# How the density of states near the Fermi level of Cu3Ag3Sn2 (Pmm2) depends on share of Cu replaced by Pd: status of the search

I am looking for the share of Cu replaced by Pd at which the density of states near the Fermi level of Cu3Ag3Sn2 (Pmm2) comes to 0.314 states/eV per atom (within 0.004 states/eV per atom), using GAM in VASP. All structures were relaxed beforehand with r2SCAN, and I kept them fixed for the calculations reported here. I have set up calculations at 0, 33.3, 50, 83.3 and 100 % only. Settings between these values are not possible.

My first calculation was at 0 %. The result is 0.254 states/eV per atom.

First run: extreme setting, value too low. Remaining settings lie on one side. Run at 33.3 % gives 0.316 states/eV per atom. This is within the tolerance, so I stopped the search after two runs.